We have 12 crystals that contain beryllium. We want one with a band gap of 2.8 eV, give or take 0.2 eV. Each candidate is calculated in turn, using HSE06@PBE in GPAW 26.7.0. All structures had already been relaxed with r2SCAN. The calculations here used those structures.

Below is the known mean atomic mass of each candidate.

\begin{tabular}{lr}
\hline
candidate & mean atomic mass (u) \\
\hline
Zn2BeCdTe2Se2 (Cmm2) & 83 \\
Zn2BeS3 (P3m1) & 39 \\
Zn2BeF6 (C222) & 28 \\
Be3Cd3SeS5 (P3m1) & 50 \\
Be4SeS3 (P-43m) & 26 \\
BeCd2SeS2 (P3m1) & 63 \\
Be2CdHgS4 (P3m1) & 57 \\
Be4Se3S5 (P1) & 36 \\
Zn4Be2Cd3Hg3S12 (Cm) & 67 \\
Ba2BeN2 (I4/mmm) & 62 \\
KBe2BCl2O3 (R32) & 21 \\
Be4TeSe3 (P-43m) & 50 \\
\hline
\end{tabular}

Here a rule from crystals that contain beryllium helps. As the mean atomic mass goes up, the band gap mostly goes down in these crystals. We choose accordingly.

Candidate one is Zn2BeCdTe2Se2, with a result of 2.0 eV. Since the value is too low, a crystal with a lower mean atomic mass is chosen next. This is Zn4Be2Cd3Hg3S12, with 67 u, and it gives 1.7 eV. Zn4Be2Cd3Hg3S12 did not behave as the rule of thumb predicts. Its result lies further from the target. So more than the mean atomic mass is at play. On to the next step. With the result below the target, the search moved to Be2CdHgS4, whose mean atomic mass is lower at 57 u, and obtained 1.8 eV. To bring the value up, the next candidate has a lower mean atomic mass: Be4TeSe3 (50 u). The result is 2.8 eV. That is our crystal. In total we made four runs.